## Locating the strain along [0001] under uniaxial stress at which GaIn3O6 (R3) attains a given band gap

Calculations with HSE06@PBE in GPAW are used to locate the strain along [0001] under uniaxial stress at which the band gap of GaIn3O6 (R3) reaches 2.65 eV to within 0.01 eV. All structures used here were relaxed beforehand with PBE. Runs are limited to -2.4, -1.2, 0, +1.2 and +2.4 %, and no intermediate settings are available.

A first calculation is made at 0 % and gives 2.68 eV. The value exceeds the target. Since one run alone does not indicate the direction, we try +1.2 % next and obtain 2.65 eV. The target value is thus reached within the tolerance, and the search ends at this point.